This section describes a search among 13 crystals of space group Fm-3m for one whose formation energy equals -1.51 eV/atom, within 0.10 eV/atom. Each candidate is calculated individually with PET-MAD-S 1.6 in UPET 0.3.1. For all candidates, the mean nearest-neighbour distance has already been calculated. The values are collected below.

```
candidate,mean nearest-neighbour distance (Å)
Cs2SnCl6,2.7330
K6NCl3,2.9085
Cs2SrPbF6,2.5839
Cs2TeCl6,2.8193
TaMo3,2.7599
Cs2GeF6,2.1179
Na2AgPdF6,2.2470
Na2ScAuF6,2.2591
Cs2PtCl6,2.6346
AlIr7,2.7119
Rh7Sn,2.7252
Li3In,2.8775
InAg7,2.9396
```

Earlier results for crystals of space group Fm-3m show that those with a larger mean nearest-neighbour distance mostly have a higher formation energy. This relation is used to guide the choice of candidates.

The first candidate is K6NCl3, whose formation energy comes out as -1.08 eV/atom. Being above the target, this result points to a crystal with a smaller mean nearest-neighbour distance. Cs2TeCl6, whose mean nearest-neighbour distance is 2.8193 Å, gives -1.55 eV/atom. This crystal is therefore the one sought, and the search ends after two runs.